The question here is at which pressure the density of H3CF (P2_1/c) reaches 1.408 g/cm³, within 0.008 g/cm³. I answered it with rVV10 calculations in the unnamed code. The set of possible settings is 0, 0.5, 1 and 1.5 GPa, and no others can be run.

At 0 GPa, the first run gives 1.288 g/cm³. So far the result is too low. Since pressure raises the density, the next setting should be 0.5 GPa. The run with 0.5 GPa gives 1.344 g/cm³. Following a straight line through the last two points, the target lies near 1.07 GPa. The next run is therefore at 1 GPa. It gives 1.409 g/cm³. This value is close enough to 1.408 g/cm³. No further runs are needed.

The following table gives each run in the order of calculation.

| pressure (GPa) | density (g/cm³) |
|---|---|
| 0 | 1.288 |
| 0.5 | 1.344 |
| 1 | 1.409 |